### Reaching a wanted mean nearest-neighbour distance in ZrMoN2 (P-3m1) by adjusting the pressure

The question for ZrMoN2 (P-3m1) is this: at which pressure does its mean nearest-neighbour distance come to 2.2374 Å, within 0.0010 Å? Calculations with MACE-MPA-0 in MACE 0.3.16 will tell us. We should keep in mind that runs are possible only at 0, 2.5, 5 and 7.5 GPa.

We begin at 0 GPa, where the calculation yields 2.2443 Å.
So far the result is too high. Physics tells us that pressure usually brings the atoms closer together, and following that hint we move to 2.5 GPa, where the value comes out at 2.2372 Å.
That falls within the tolerance, so no further runs are needed, and the search is complete after two runs.
If we interpolate between the runs, the value of exactly 2.2374 Å corresponds to about 2.43 GPa.